Goal: a transverse strain of −0.3 % (within 0.1 %) for HfRhGe (P-62m), to be reached by adjusting the strain along [0001] under uniaxial stress. All runs used MACE-MPA-0 in MACE 0.3.16. Only the settings -2, -1, +1 and +2 % were available for runs.

The first run, at −1 %, gave 0.4 %. Result too high. Because a crystal that is stretched in one direction usually shrinks across it, the search moved to +2 %, which returned −0.7 %. A straight line through the last two runs reached the target at about +0.9 %. The nearest available setting was +1 %, which gave −0.3 %. The result lay within the tolerance, so the search stopped there.